At what share of In replaced by Al does the lattice parameter b of In4SbAsP2 (Pm) reach 4.06 Å, to within 0.01 Å? We answer this with calculations using PBEsol in VASP. Only the settings 0, 25, 62.5, 87.5 and 100 % can be computed. Intermediate values are not available.

A first calculation at 0 % yields 4.30 Å. The opening run, at an extreme setting, gave too high a value. That leaves settings on a single side. Next is 62.5 %, with a result of 4.13 Å. A straight line through the last two runs reaches the target at about 88 %. The nearest available setting is 87.5 %, which gives 4.06 Å. This lies within the tolerance, so we are finished after three runs.